Which biaxial strain in the (001) plane gives SiGe2Sn (Fmm2) a volume per atom of 26.21 Å³ within 0.04 Å³? Runs with PBEsol in VASP 6.6.1 answer this. The available settings are limited to 0, +1, +2 and +3 %.

Starting at +1 %, the result is 26.49 Å³.

Current value: too high. Because stretching a crystal usually gives it more volume, the search moves to 0 % and obtains 26.20 Å³. That matches 26.21 Å³ within tolerance, and the search stops here, after two runs.